At what biaxial strain in the (001) plane does the band gap of MgF2 (rutile) reach 8.38 eV, within 0.01 eV? Calculations with r2SCAN+D3(BJ) in VASP are used to answer this. Calculations are available only at -3, -2, -1 and 0 %.

The search begins at 0 %, with a result of 8.18 eV.

With the extreme setting already giving too low a value, only settings in one direction are left to test. Next is -2 %, with a result of 8.32 eV.

Drawing a straight line through the last two results gives about -2.9 % for the target. We use -3 %, the nearest available setting, and obtain 8.39 eV.

This meets the target of 8.38 eV within the tolerance, and no further runs are needed.